Target longitudinal speed of sound within a set of crystals that contain oxygen

Which of 12 crystals that contain oxygen has a longitudinal speed of sound of 4.5 km/s, within 0.1 km/s? We calculate the longitudinal speed of sound for one candidate at a time, with MACE-MPA-0+D3(BJ) in MACE 0.3.16.

The candidates and their known mean atomic masses are listed below.

| candidate | mean atomic mass (u) |
|---|---|
| ScIn3O6 (R3) | 49 |
| LuAl2GaO6 (R3) | 39 |
| Zr3Hf3Ge2O16 (C2) | 50 |
| BaSrZrTiO6 (F-43m) | 46 |
| YBiS2O (P4/nmm) | 76 |
| HfIn2SiO7 (Cm) | 50 |
| ZrGeO4 (Pmn2_1) | 38 |
| NaLaZr2O6 (P4/mmm) | 44 |
| Ba3Ti2SnO9 (Amm2) | 51 |
| ScInCu2O4 (P2/m) | 44 |
| Ba2InSbO6 (P4/mmm) | 61 |
| BaSrZr2O6 (Fm-3m) | 50 |

For crystals that contain oxygen, earlier results link a higher mean atomic mass mostly to a lower longitudinal speed of sound. The next candidate is chosen accordingly.

ScInCu2O4 comes first and gives 5.7 km/s. Too high. We move to a higher mean atomic mass and take Ba2InSbO6 (61 u), which gives 5.7 km/s. The result is above the target, so the next candidate has a higher mean atomic mass. YBiS2O, at 76 u, gives 4.5 km/s. This crystal fits the target within tolerance, so the search stops here.